Screening crystals that contain copper for a target formation energy

One candidate at a time, the formation energy is calculated with PET-MAD-S 1.6 in UPET 0.3.1 until one of 9 crystals that contain copper gives -1.196 eV/atom within 0.040 eV/atom. Earlier calculations give the following volume per atom for the candidates.

```
candidate      structure  volume per atom (Å³)
SrCu2Sb2           P-3m1                  24.8
In4Cu               Ccce                  23.2
TiCuS2             P-3m1                  15.3
Cs2CuAsBr6        P4/mmm                  30.9
ZnCu2GeTe2Se2         P1                  24.4
TiTaCu6             Pmm2                  12.8
Cu2NCl                C2                  14.3
SrCuAgSi             R3m                  21.4
ZrCuSi2           P4/nmm                  15.5
```

Guide for the search: in crystals that contain copper, earlier results pair a larger volume per atom mostly with a lower formation energy.

1. Starting with ZrCuSi2, the formation energy comes out as -0.551 eV/atom.
2. The result is too high. The next candidate is In4Cu, with a larger volume per atom of 23.2 Å³. It gives -0.022 eV/atom.
3. In4Cu does not follow the rule of thumb: its result is further from the target. Other factors besides the volume per atom play a part. A larger volume per atom should lower the result. Candidate Cs2CuAsBr6 (30.9 Å³) gives -1.205 eV/atom.

That matches the target within tolerance. The search ends with this crystal.